The search looks among 14 crystals that contain germanium for one with a minimum direct gap of 4.58 eV ± 0.10 eV. Candidates are calculated one by one with RPBE in SIESTA 5.4.2.

For each candidate, the formation energy is known from earlier calculations:

\begin{tabular}{lrr}
\hline
candidate & structure & formation energy (eV/atom) \\
\hline
Hf3GeO8 & P3 & -2.770 \\
HfSi2GeO8 & Immm & -2.280 \\
GeO2 & P6\_222 & -1.247 \\
SiGeO4 & I4\_1md & -1.751 \\
Si3GeO8 & P3 & -2.257 \\
Mg2GeSe3 & P-3m1 & -0.915 \\
GeO2 & I-42d & -1.397 \\
SiGe & C2/c & 0.024 \\
GeSn3O8 & P3 & -1.124 \\
Ti2GeO6 & C2 & -2.442 \\
Si2GeSnO8 & Pmmm & -1.622 \\
TiGe3O8 & Cmmm & -1.293 \\
Zr2GeO6 & C2 & -2.562 \\
Ti3GeO8 & P3 & -2.593 \\
\hline
\end{tabular}

Within crystals that contain germanium, earlier results link a higher formation energy to a smaller minimum direct gap in most cases. Candidates are chosen with this in mind. We start with Ti2GeO6: 3.63 eV. The result falls short of the target. Moving to a lower formation energy, we take Hf3GeO8 (-2.770 eV/atom), which gives 4.66 eV. This value matches the target of 4.58 eV within the tolerance, so the search ends with this crystal.